Matching a wanted effective electron mass within a set of crystals that contain indium

Which of 13 crystals that contain indium has an effective electron mass of 0.22 mₑ, within 0.02 mₑ? We calculate the effective electron mass one candidate at a time with PBE in Quantum ESPRESSO 7.5. The table below lists the minimum direct gap for each candidate, taken from earlier calculations.

| candidate | minimum direct gap (eV) |
|---|---|
| TaInGe2O6 (P4/mmm) | 1.621 |
| Al3InP4 (R3m) | 1.874 |
| InHO2 (Pmn2_1) | 1.773 |
| GaIn5P6 (P3m1) | 0.361 |
| Sc5In2N7 (I4/mmm) | 0.290 |
| GaInHgTe4 (I-4) | 0.585 |
| LiInF2 (P4/mmm) | 0.776 |
| LaIn2BO6 (R32) | 1.252 |
| ScInBi2O6 (R3) | 3.188 |
| Sc2GaInO6 (P-6m2) | 2.489 |
| Sc4InB2N7 (Cm) | 0.899 |
| Zn2GaInO5 (P6_3/mmc) | 1.229 |
| AlIn5P6 (Pm) | 0.744 |

Among crystals that contain indium, a larger minimum direct gap has mostly gone with a larger effective electron mass in earlier results, and this guides which candidate we try.

1. For Al3InP4, the first crystal calculated, the effective electron mass is 0.35 mₑ.
2. The value is above the target. A smaller minimum direct gap is therefore sought, and LaIn2BO6 (1.252 eV) is calculated next, giving 0.39 mₑ.
3. The rule of thumb fails for LaIn2BO6, whose result moved away from the target. The minimum direct gap alone does not settle it, so we keep going. With the result too high, the search moves to GaInHgTe4, whose minimum direct gap is 0.585 eV, a smaller value. It yields 0.08 mₑ.
4. Following a straight line through the last two points, we look for a minimum direct gap near 0.886 eV. That leads to Sc4InB2N7 (0.899 eV), with a result of 0.67 mₑ.
5. Drawing a straight line through the two latest results gives a minimum direct gap of about 0.660 eV. We take AlIn5P6, at 0.744 eV the closest of those left, and get 0.07 mₑ.
6. Because the result is too low, LiInF2 is calculated next. Its minimum direct gap of 0.776 eV is larger, and it yields 0.20 mₑ.

This is the crystal we were looking for, so the search ends here.